I want to find the pressure at which TiPtSe4 (P2/m) has a volume per atom of 19.7 Å³, within 0.2 Å³. For this, I run r2SCAN+D3(BJ) calculations in VASP. My calculations are restricted to the settings 0, 2, 4 and 8 GPa, so I cannot evaluate any value in between.

I begin with a run at 0 GPa and obtain 21.9 Å³.

So far the value is too high. It is known that pressure lowers the volume per atom. I therefore choose 2 GPa as the next setting and obtain 20.8 Å³.

Drawing a straight line through the last two runs puts the target at roughly 4.0 GPa. I take 4 GPa, the nearest available, and get 20.1 Å³.

Moving in the same direction, I run next at 8 GPa and obtain 19.1 Å³.

Result of the search: no setting qualifies. The target of 19.7 Å³ sits between the values from 4 GPa and 8 GPa, two neighbouring settings, and both miss the tolerance. The best I have is 4 GPa, at 20.1 Å³. A straight line through both results crosses 19.7 Å³ at about 5.6 GPa.